Which of 15 crystals of space group Immm has a maximum zone-centre phonon frequency without LO shift of 156.5 cm⁻¹, within 20.0 cm⁻¹? To find out, the maximum zone-centre phonon frequency without LO shift is calculated with PET-OMat-S in UPET, one candidate at a time.

The following table lists the volume per atom of the candidates, known from earlier calculations.

```
candidate,volume per atom (Å³)
Ge2PbTe3,30.00
Zr4CrN5,11.58
Ni2RuSi6,13.91
V3CN2,8.88
Hf4TiB5,13.64
Cu3BrCl2,17.58
AlRu3,13.75
Hf3V2N5,10.69
Mn2Pt,14.36
K4AgCl5,30.01
HfNbSi2,16.81
Sc3In2N5,12.14
W2MoSi6,13.65
Sc2AlN3,10.60
InNi2Sb,16.32
```

The search is guided by earlier results for crystals of space group Immm, in which a larger volume per atom usually came with a lower maximum zone-centre phonon frequency without LO shift. We begin with W2MoSi6. Its maximum zone-centre phonon frequency without LO shift comes out as 447.4 cm⁻¹. That is too high, so the next candidate should have a larger volume per atom: Cu3BrCl2, at 17.58 Å³. It gives 172.7 cm⁻¹. This is the crystal the search was looking for, found after two runs.